Choosing the strain along [001] under uniaxial stress for a set mean nearest-neighbour distance in V6SiAs (Pm-3)

Wanted is the strain along [001] under uniaxial stress at which the mean nearest-neighbour distance of V6SiAs (Pm-3) comes to 2.386 Å, give or take 0.001 Å. The answer comes from calculations with r2SCAN in GPAW. Runs are possible only at -1.5, -1, -0.5 and 0 %.

A first calculation at 0 % yields 2.390 Å. So far the value is too high. It is known that stretching a crystal usually moves its atoms apart. This points to −0.5 % as the next setting. The result is 2.386 Å. This lies within the tolerance. The search ends after two runs.